To find a density of states near the Fermi level of 0.23 states/eV per atom, within 0.01 states/eV per atom, among 11 sheets that contain selenium, I ran vdW-DF-C09 calculations in SIESTA for one candidate after another.

Listed here is the mean nearest-neighbour distance of each candidate, as obtained in earlier calculations.

| candidate | form | mean nearest-neighbour distance (Å) |
|---|---|---|
| ZrTeSe | 3 layers | 2.7552 |
| GaSbTeSe2 | single layer | 2.7213 |
| TiWSe4 | single layer | 2.5545 |
| TaSeS | 2 layers | 2.5145 |
| ZrWSe4 | single layer | 2.5997 |
| HfWSe4 | single layer | 2.5959 |
| Mo3SnSe8 | single layer | 2.6006 |
| TaSnSe4 | 2 layers | 2.6120 |
| SrSbSe2Br | single layer | 2.8981 |
| ReSeS | single layer | 2.4371 |
| VWSe4 | single layer | 2.5193 |

The choice of the next candidate is guided by earlier results for sheets that contain selenium, in which a larger mean nearest-neighbour distance mostly coincided with a lower density of states near the Fermi level.

Starting with ReSeS, the result is 0.44 states/eV per atom. The value is too high. Moving to a larger mean nearest-neighbour distance, the next candidate was TaSnSe4, with 2.6120 Å, and it gave 0.41 states/eV per atom. That is too high, so the next candidate should have a larger mean nearest-neighbour distance: ZrTeSe, at 2.7552 Å. It gave 0.22 states/eV per atom. This crystal is therefore the one that was sought.